At which biaxial strain in the (001) plane does the mean nearest-neighbour distance of PtW3 (Pm-3n) reach 2.586 Å, to within 0.001 Å? Calculations with r2SCAN in VASP 6.6.1 can answer that. Runs are possible at -1, 0, +1 and +2 %, and at no other settings.

Starting at 0 %, the calculation gives 2.581 Å.

The result so far is too low, and physics points the way: stretching a crystal usually moves its atoms apart. Moving accordingly to +1 % gives 2.586 Å. Close enough: the search is complete.